Finding the number of layers at which SnSeS (P3m1) reaches a target band gap

The question addressed here is the number of layers needed for the band gap of SnSeS (P3m1) to reach 0.79 eV within 0.02 eV. It is answered by LDA calculations run in VASP. Calculations are available only at 1, 2, 3 and 5 layers.

A first calculation at 3 layers yields 0.66 eV. A value below the target after one run leaves the direction open, so the next run is placed at 5 layers. The result is 0.37 eV.

The direction was wrong, so the setting is changed to 1 layer on the other side. There the value is 0.86 eV. Because the target lies between the values at 1 layer and 3 layers, the search continues at 2 layers, where the result is 0.78 eV. This satisfies the tolerance around the target 0.79 eV, and the search concludes after four runs.

The following table summarises every run discussed above, listed in the order of execution.

```
layers  band gap (eV)
3                0.66
5                0.37
1                0.86
2                0.78
```